This search looks for a band gap of 2.2 eV, within 0.1 eV, among 13 crystals of space group I-4. Each candidate is calculated in turn with LDA (VWN) in FLEUR. We used structures relaxed previously with PBEsol. We list the candidates together with their known mean atomic masses.

| candidate | mean atomic mass (u) |
|---|---|
| SrCaTaGaO6 | 47.4 |
| ZnAu2SiS4 | 77.0 |
| CdAgAuSiSe4 | 95.2 |
| Si5GeN8 | 23.2 |
| CdCuAgSiSe4 | 78.5 |
| InTlTe5 | 136.7 |
| SrCaAu4O8 | 74.5 |
| ZnCu2SiS4 | 43.6 |
| Cd4HgTe5 | 128.8 |
| HfSi5N8 | 30.8 |
| BaSrNbBiO6 | 62.3 |
| Li8PH2N | 8.5 |
| ZnCdGe2As4 | 77.8 |

Among crystals of space group I-4, those with a higher mean atomic mass mostly have a smaller band gap, according to earlier results. The search uses this trend.

We compute SrCaTaGaO6 first and obtain 4.2 eV. The result is too high. We therefore pick a crystal with a higher mean atomic mass: CdAgAuSiSe4, at 95.2 u. It gives 0.0 eV. We draw a straight line through the last two results. It places the target near a mean atomic mass of 70.2 u. The nearest remaining candidate, SrCaAu4O8 at 74.5 u, gives 1.6 eV. A linear estimate from the last two results suggests a mean atomic mass near 66.7 u. The closest remaining candidate is BaSrNbBiO6, with 62.3 u. Its result is 2.2 eV. This crystal is therefore the one sought, and the search ends.